Which of the crystals of space group I-4m2 reaches the wanted effective hole mass?

Which of 10 crystals of space group I-4m2 has an effective hole mass of 1.61 mₑ, within 0.09 mₑ? We calculate the effective hole mass one candidate at a time with LDA in GPAW 26.7.0.

We start from the minimum direct gap of each candidate, which earlier calculations provide. These values appear in the table below.

```
candidate   minimum direct gap (eV)
Al2GaAs3                        1.3
LuNbSi2O8                       3.1
YTaSi2O8                        3.7
Al2GaSbAs2                      1.0
AlGa2AsP2                       1.4
TiSi2C3                         0.8
TaAlSi2O8                       4.4
Al3As2P                         1.7
ScTaO4                          3.0
ScTaSi2O8                       4.1
```

We choose candidates using a trend from earlier results for crystals of space group I-4m2: where the minimum direct gap is larger, the effective hole mass is mostly larger.

1. First comes LuNbSi2O8, with a result of 3.35 mₑ.
2. Since the value is too high, we try Al2GaSbAs2, which has a smaller minimum direct gap (1.0 eV). It gives 0.16 mₑ.
3. Fitting a straight line to the last two results gives about 2.0 eV for the minimum direct gap. The closest candidate left is Al3As2P (1.7 eV), which yields 0.27 mₑ.
4. Since the value is too low, we try ScTaO4, which has a larger minimum direct gap (3.0 eV). It gives 1.64 mₑ.

So this crystal is the one we look for, found after four runs.